Calculations with HSE06, performed in PySCF for one candidate at a time, are used to find which of 8 crystals that contain nitrogen has a band gap of 2.90 eV to within 0.20 eV. The geometries were taken from an earlier relaxation with rev-vdW-DF2.

The mean atomic mass of each candidate is already known and is listed below.

```
candidate         mean atomic mass (u)
B2AsN (P-6m2)                     27.6
GaN (P-6m2)                       41.9
B2SbN (P-6m2)                     39.3
BN (P6_3/mmc)                     12.4
AlBN2 (P-6m2)                     16.5
GaN (P6_3/mmc)                    41.9
AlN (P6_3/mmc)                    20.5
BN (zinc blende)                  12.4
```

In earlier results for crystals that contain nitrogen, the crystals with a higher mean atomic mass mostly have a smaller band gap. The search makes use of this.

1. Starting with GaN (P-6m2), one obtains a band gap of 2.43 eV.
2. The value is below the target. A lower mean atomic mass is therefore sought, and B2SbN (39.3 u) is calculated next, giving 0.00 eV.
3. For B2SbN the result departs from the target rather than approaching it. The mean atomic mass therefore cannot be the sole guide, and further candidates are examined. Since the result is too low, the search moves to a lower mean atomic mass. The candidate AlN, whose mean atomic mass is 20.5 u, gives 2.88 eV.

The search among the crystals is therefore complete, with this crystal meeting the target of 2.90 eV.